For Ga2Ni3Sb2 (C2/m), the strain along [100] under uniaxial stress is varied until the density equals 7.727 g/cm³ within 0.008 g/cm³. Each run is a PBE calculation in VASP 6.6.1. The accessible settings are limited to -1.5, 0, +1.5 and +3 %.

The search starts at 0 %, which gives 7.676 g/cm³.

The current value is too low. Since stretching a crystal usually lowers its density, the next run uses −1.5 %. It gives 7.733 g/cm³.

The result meets the target of 7.727 g/cm³ within tolerance. The search ends after two runs.

Interpolated between runs, the value would be exactly 7.727 g/cm³ at roughly −1.34 %.